We search for the biaxial strain in the (10-10) plane at which the mean nearest-neighbour distance of BaSi2 (CdI2 type) equals 2.737 Å within 0.001 Å, using HSE06 in the unnamed code. Runs can only be done at -1.5, -0.75, 0, +0.75 and +1.5 %. Nothing in between is available.

The first run, at 0 %, gives 2.730 Å.

So far the result is too low. It is known that stretching a crystal usually moves its atoms apart. This points to +0.75 % as the next setting, and it gives 2.734 Å.

The linear estimate from the last two runs puts the target near +1.31 %. We run at +1.5 %, the closest setting, and obtain 2.737 Å.

This lies within the tolerance, and the search ends.

Below, the runs discussed above are listed in the sequence in which they were performed.

<table>
<tr><th>strain (%)</th><th>mean nearest-neighbour distance (Å)</th></tr>
<tr><td>0</td><td>2.730</td></tr>
<tr><td>0.75</td><td>2.734</td></tr>
<tr><td>1.5</td><td>2.737</td></tr>
</table>